This section records a search among 11 films with (0001) faces for one with a surface energy of 0.648 J/m², with a tolerance of 0.060 J/m². Candidates are calculated one after another with PBE using GPAW.

The following table lists the mean nearest-neighbour distance of the candidates, drawn from calculations carried out earlier.

```
candidate     crystal structure    film  mean nearest-neighbour distance (Å)
Al(0001)               P6_3/mmc   4.7 Å                                2.842
Nb3Te4(0001)             P6_3/m   5.5 Å                                2.736
Pb(0001)                    hcp  14.9 Å                                3.473
K3P(0001)              P6_3/mmc  15.2 Å                                3.345
Al3Ni2(0001)              P-3m1  14.8 Å                                2.442
Li3Bi(0001)            P6_3/mmc   8.5 Å                                2.728
Al2O3(0001)                R-3c   8.8 Å                                1.814
Cd(0001)                    hcp  10.6 Å                                3.020
Li5Sn2(0001)               R-3m   6.6 Å                                2.719
Rh(0001)                    hcp   4.4 Å                                2.646
LiZn3(0001)            P6_3/mmc   6.6 Å                                2.737
```

Earlier results for films with (0001) faces show that those with a larger mean nearest-neighbour distance mostly have a lower surface energy. This trend, which holds for films with (0001) faces, guides the choice of candidates. Beginning with Li3Bi(0001), the result is 0.319 J/m². The result is below the target, which points to a crystal with a smaller mean nearest-neighbour distance. Al3Ni2(0001), whose mean nearest-neighbour distance is 2.442 Å, gives 1.685 J/m². The last two results, taken on a straight line, point to a mean nearest-neighbour distance of about 2.659 Å. Of those still untried, Rh(0001) (2.646 Å) lies closest, and it gives 1.919 J/m². The value for Rh(0001) departs from the target, contrary to expectation from its mean nearest-neighbour distance. Other factors play a part, and the search proceeds. Since the result exceeds the target, Li5Sn2(0001) is chosen next for its larger mean nearest-neighbour distance of 2.719 Å. Its value is 0.669 J/m². Being within the tolerance, this crystal satisfies the search, and no further candidates are examined.